# Strain normal to the plane of SnPb4Se5 (I4/mmm) as a function of biaxial strain in the (001) plane: locating a target value

The question addressed here is which biaxial strain in the (001) plane gives SnPb4Se5 (I4/mmm) a strain normal to the plane of −0.458 %, to within 0.050 %. Runs are carried out with PBEsol in VASP 6.6.1. It should be borne in mind that the workflow permits runs at -3, -1.5, +1.5 and +3 % alone.

Run one is made at +1.5 % and gives −0.236 %.

The value so far is too high. Since a crystal that is stretched in a plane usually gets thinner across it, the next setting lies on the side this indicates, and +3 % gives −0.435 %. The result is within tolerance, which concludes the search.